Which of the crystals of space group C2/m reaches a wanted Debye temperature

Using MACE-MPA-0 in MACE, I calculate the Debye temperature of 12 crystals of space group C2/m one at a time until one gives 535.25 K within 10.00 K. The table gives the mean nearest-neighbour distance of each candidate, taken from earlier calculations.

| candidate | mean nearest-neighbour distance (Å) |
|---|---|
| Co3RuSi8 | 2.3289 |
| Sc2AlN3 | 2.1189 |
| InCo2 | 2.5264 |
| Hf4VCr2N7 | 2.1479 |
| NbCo4Mo | 2.5350 |
| Co7Cu | 2.4697 |
| Zr3Hf2N5 | 2.2604 |
| SrScFe4Ge4 | 2.4908 |
| Zr4HfN5 | 2.2663 |
| Al4CuRh | 2.6273 |
| GdAlO3 | 1.9326 |
| NbRu4Mo | 2.6073 |

Earlier results for crystals of space group C2/m show that those with a larger mean nearest-neighbour distance mostly have a lower Debye temperature. I used this to choose among the candidates.

I start with Al4CuRh, whose Debye temperature comes out at 410.59 K. To bring the value up, I pick SrScFe4Ge4, with a smaller mean nearest-neighbour distance (2.4908 Å), and get 320.01 K. Contrary to the rule of thumb, SrScFe4Ge4 took the value further from the target. The mean nearest-neighbour distance clearly does not decide everything, and I go on. Since the value is below the target, I choose Zr3Hf2N5, whose mean nearest-neighbour distance is smaller at 2.2604 Å. Its result is 531.71 K. So this crystal is the one I was looking for, found after three runs.